# Search over number of layers for a target band gap in MoS2 (R3m)

We looked for the number of layers at which MoS2 (R3m) has a band gap of 1.79 eV, to within 0.05 eV, using PBEsol in GPAW. We did not relax the structures again. They had been relaxed earlier with PBE+D3(BJ). The possible settings were 1, 2, 3 and 4 layers, and runs were restricted to these.

The first run, at 3 layers, gave 0.96 eV. Too low. With only one point the direction was unclear, so we ran a second calculation at 1 layer, which gave 1.78 eV. It lay within the tolerance, and the search stopped there.